### Screening films that contain cadmium for a target electron affinity

This section follows a search through 11 films that contain cadmium for an electron affinity of 3.64 eV, with a tolerance of 0.04 eV, where each candidate was calculated in turn with revTPSS in VASP. Each structure entered these calculations after a prior relaxation with PBEsol.

Earlier calculations give the band gap of every candidate, and these values are collected in the following table.

```
candidate              crystal structure                     film  band gap (eV)
Cd3Te2S(10-10)                         –   12 Å, S at the surface           1.29
CdS(10-10)                      wurtzite                   14.3 Å           1.55
CdTe(10-10)                            –  12 Å, Te at the surface           1.47
Cd3Te2Se(10-10)                        –  12 Å, Se at the surface           1.39
Cd2PI(11-20)                        P3m1                    8.7 Å           1.53
Cd2TeSe(11-20)                       R3m                    8.9 Å           1.54
ZnBe3Cd2Te3Se3(10-10)               P31m                    6.1 Å           2.17
SrCdF4(11-20)                       R-3m                    7.9 Å           4.33
Zn3Cd2Se2S3(11-20)                   R3m                    4.0 Å           2.68
CdHgTeSe(11-20)                      R3m                    8.9 Å           1.16
BaCdTe2(110)                           –  10 Å, Cd at the surface           0.48
```

The choice of candidates was guided by a trend seen earlier for films that contain cadmium: where the band gap is larger, the electron affinity is mostly smaller.

SrCdF4(11-20) is taken first, and its electron affinity comes to 2.33 eV.

Since the result lies below the target, the next candidate has a smaller band gap. It is ZnBe3Cd2Te3Se3(10-10), at 2.17 eV, and it gives 3.50 eV.

A linear estimate from the two latest results places the target near a band gap of 1.91 eV, so CdS(10-10), whose band gap of 1.55 eV is the closest among those remaining, is next. It gives 4.36 eV.

No untried candidate lies in the range where the search now points. The results so far, read together with the guiding rule, indicate a band gap between 1.55 eV and 2.17 eV for the wanted crystal, and every candidate not yet computed lies outside it. The search therefore concludes here, with ZnBe3Cd2Te3Se3(10-10) at 3.50 eV as the closest result.